Among 8 crystals of space group Imm2 that contain nitrogen, we want one whose band gap comes to 1.55 eV, within 0.10 eV. The calculations use HSE06 in the unnamed plane-wave code, one candidate at a time. Keep in mind that the structures were first relaxed with PBEsol, and only then were the values calculated with another method. Before we start, the table shows the known mean atomic mass of every candidate.

| candidate | mean atomic mass (u) |
|---|---|
| YSc2In3N6 | 50.6 |
| GaIn2N3 | 56.9 |
| YScGa2SbN5 | 46.5 |
| AlGa2N3 | 34.7 |
| YSc2In2N5 | 47.8 |
| Hf2Ti2TaN5 | 70.4 |
| Ga2InN3 | 49.4 |
| ScGa2N3 | 37.7 |

Here is a helpful pattern from earlier results: among crystals of space group Imm2 that contain nitrogen, the band gap mostly falls as the mean atomic mass rises. So we let the mean atomic mass guide our choice.

1. For GaIn2N3, the first one we try, the band gap is 1.08 eV.
2. Too low. So we look for a lower mean atomic mass and choose YSc2In3N6, at 50.6 u. Its result is 1.58 eV.

This crystal meets the target of 1.55 eV, so no more candidates need to be checked. In total the search took two runs.